Finding the biaxial strain in the (001) plane that gives Al4N3F3 (C2) a target minimum direct gap

For Al4N3F3 (C2), find the biaxial strain in the (001) plane that gives a minimum direct gap of 4.331 eV, to within 0.010 eV. You compute each setting with HSE06@PBE in GPAW. You start from structures that were already relaxed with PBE. For this task, you pick your runs from -2, -1, 0, +1 and +2 % and from nothing else.

Run one uses 0 % and returns 4.493 eV. The value is above the target. A single run gives no direction, so you try -2 % next and get 4.631 eV. Drawing a straight line through the last two results puts the target near +2.3 %. The run at +2 %, the nearest setting, gives 4.332 eV. This lies within the tolerance, so the search stops.

For reference, the table below repeats each run from this section in the order in which it was performed.

\begin{tabular}{lr}
\hline
strain (\%) & minimum direct gap (eV) \\
\hline
0 & 4.493 \\
-2 & 4.631 \\
2 & 4.332 \\
\hline
\end{tabular}